# Biaxial strain in the (0001) plane needed to reach a target strain normal to the plane in SiC (R3m)

We look for the biaxial strain in the (0001) plane at which the strain normal to the plane of SiC (R3m) equals 0.47 %, allowing a tolerance of 0.05 %. The answer comes from calculations with PBE in VASP 6.6.1. Keep in mind that runs exist only for -2.4, -1.2, +1.2 and +2.4 %, so the answer must be one of these settings.

We begin at −1.2 %, where the calculation gives 0.24 %.

Because a crystal that is stretched in a plane usually gets thinner across it, a result that is too low tells us which side to search on. The next run uses −2.4 % and gives 0.49 %.

Since this lies within the tolerance, the search is finished.